We now ask which of 16 films with (10-10) faces has an ionisation energy of 6.764 eV, within 0.090 eV, calculating the ionisation energy for one candidate at a time with PBEsol in GPAW. Before starting, we list the band gap of each candidate, which is known from earlier calculations.

| candidate | crystal structure | film | band gap (eV) |
|---|---|---|---|
| BaP2C(10-10) | R-3m | 6.0 Å | 0.17 |
| Si5Se2O8(10-10) | – | 7 Å, Se at the surface | 1.41 |
| CdTe(10-10) | P3_121 | 5.2 Å | 0.63 |
| CuCl(10-10) | wurtzite | 9.7 Å | 1.24 |
| Ge(10-10) | R-3 | 3.6 Å, H-capped | 2.23 |
| AlAs(10-10) | wurtzite | 13.9 Å | 1.40 |
| HgTe(10-10) | wurtzite | 16.0 Å | 0.23 |
| SnO2(10-10) | P3_121 | 10.6 Å | 1.28 |
| AlN(10-10) | wurtzite | 5.4 Å | 2.59 |
| SnC(10-10) | wurtzite | 12.3 Å, H-capped | 1.64 |
| Mg2Zn3SnO6(10-10) | – | 10 Å, Sn at the surface | 1.13 |
| ZnTe(10-10) | P6_3mc | 12.4 Å | 0.47 |
| Si(10-10) | P6_3/mmc | 9.9 Å, H-capped | 0.70 |
| BaCa2F6(10-10) | P-3m1 | 14.0 Å | 5.64 |
| HgS(10-10) | P3_221 | 11.9 Å | 1.53 |
| ZnBe3Cd2Te3Se3(10-10) | P31m | 12.2 Å | 1.70 |

For films with (10-10) faces, earlier results suggest that the band gap and the ionisation energy tend to rise together: a larger band gap mostly comes with a higher ionisation energy. This helps us choose among the candidates. The first candidate is CuCl(10-10), and the calculation gives an ionisation energy of 5.448 eV. As the last result is too low, we pick AlN(10-10), whose band gap of 2.59 eV is larger, and find 5.755 eV. Since the value is too low, the search turns to a larger band gap, choosing BaCa2F6(10-10) (5.64 eV). It gives 6.741 eV. The result lies close enough to the target of 6.764 eV, and this crystal is therefore the one sought.